Target: minimum direct gap equal to 2.18 eV within 0.10 eV, among 13 crystals that contain sulfur. Method LAK, code VASP 6.6.1, one candidate per run. The input structures are r2SCAN-relaxed. For guidance, the known mean atomic mass of every candidate is listed below.

```
candidate    structure  mean atomic mass (u)
ZnSn4S5         I4/mmm                  70.1
ZnBeS2           I-42d                  34.6
Ag3AsS4          I-42m                  65.8
GaInTeS           Fmmm                  86.1
Zn2BeTeS2         Imm2                  55.2
KHf2BiS6        P4/mmm                  79.7
ZrTiS4           P-4m2                  44.6
Sn2Sb2Te3S2         Cm                 103.1
MgZn3S4             Pm                  43.6
P2S5              Fdd2                  31.7
MgCd2S3         P6_3mc                  57.6
RbYS2             R-3m                  59.6
ScGaAg2S4        I-42m                  57.3
```

Earlier results for crystals that contain sulfur show that those with a higher mean atomic mass mostly have a smaller minimum direct gap. That guides the choice here.

1. First candidate: Sn2Sb2Te3S2, with a minimum direct gap of 0.38 eV.
2. That is below target. Next is ZnSn4S5, with a lower mean atomic mass of 70.1 u. Result: 0.94 eV.
3. The result is too low. Zn2BeTeS2, whose mean atomic mass is 55.2 u and so lower, gives 2.22 eV.

This crystal meets the target within the tolerance. Total: three runs.